Here, 13 crystals of space group R3m are candidates for a density of 6.687 g/cm³, with a tolerance of 0.100 g/cm³. Their densities are calculated singly with LDA, run in VASP 6.6.1, until one fits. The candidates are listed below together with their mean atomic mass, which is known beforehand.

| candidate | mean atomic mass (u) |
|---|---|
| B4Sb2AsN | 46.96 |
| AlIn3Sb3N | 93.84 |
| GeSn5C4 | 71.42 |
| InBP2 | 46.89 |
| AlInSbP | 73.63 |
| TiSi3O8 | 21.68 |
| MgSn2O4 | 46.53 |
| BiSbTe2Se | 132.98 |
| PdSnSb2 | 117.16 |
| Al2In2Sb3P | 84.98 |
| GaInAsN | 68.37 |
| Mg5Te4S | 66.40 |
| AgBiSe2 | 118.70 |

For crystals of space group R3m, earlier work suggests a general tendency: where the mean atomic mass is higher, the density is mostly higher as well. The search makes use of this. Calculated first, AlIn3Sb3N has a density of 5.908 g/cm³. The last result lies below the target, which points to a crystal with a higher mean atomic mass. PdSnSb2, at 117.16 u, produces 6.652 g/cm³. With this value close to 6.687 g/cm³, the search has found its crystal after two runs.